**Selecting a crystal with a set density from crystals that contain selenium**

Among 9 crystals that contain selenium, the workflow seeks one with a density within 0.040 g/cm³ of 6.296 g/cm³, calculating the density with sX-LDA in VASP for one candidate at a time. Each candidate is listed with its known mean atomic mass:

<table>
<tr><th>candidate</th><th>structure</th><th>mean atomic mass (u)</th></tr>
<tr><td>ZnCd2HgSe4</td><td>Cm</td><td>100.83</td></tr>
<tr><td>InCd2AgSe4</td><td>I-42m</td><td>95.42</td></tr>
<tr><td>Y2Se3</td><td>P-3m1</td><td>82.95</td></tr>
<tr><td>HgCdSe2</td><td>Cm</td><td>117.74</td></tr>
<tr><td>TlCd2AgSe4</td><td>I-42m</td><td>106.62</td></tr>
<tr><td>ZnCdSe2</td><td>Cm</td><td>83.93</td></tr>
<tr><td>In2TeSe</td><td>P3m1</td><td>109.05</td></tr>
<tr><td>Al2TeSe</td><td>P3m1</td><td>65.13</td></tr>
<tr><td>Ga2TeSe</td><td>P3m1</td><td>86.50</td></tr>
</table>

In earlier results on crystals that contain selenium, mean atomic masses and densities mostly rise together, a higher mean atomic mass going with a higher density. The search relies on this.

Starting with ZnCdSe2, the result is 5.538 g/cm³. Too low. A candidate with a higher mean atomic mass is next, ZnCd2HgSe4 (100.83 u), which gives 6.278 g/cm³. The target is met by ZnCd2HgSe4 with 6.278 g/cm³, after two runs.